In this search, the setting that changes is the strain along [001] under uniaxial stress, and the goal is a mean nearest-neighbour distance of 2.1091 Å for Sr2ZrTiO6 (I4/m), within 0.0003 Å. All runs use r2SCAN in the unnamed plane-wave code. Only the following settings can be computed: -1, -0.5, 0, +0.5 and +1 %.

The first run, at 0 %, gives 2.1071 Å. The value so far is too low. Since stretching a crystal usually moves its atoms apart, the next setting to try is +0.5 %, on the side this points to. It gives 2.1085 Å.

That was a move in the right direction, though it fell short. Going further, to +1 %, gives 2.1100 Å. Two adjacent settings, +0.5 % and +1 %, produce results on opposite sides of 2.1091 Å, but both are too far from it to count. The search therefore finds no suitable setting. The closest result belongs to +0.5 %, at 2.1085 Å, and linear interpolation between the two puts the target near +0.70 %.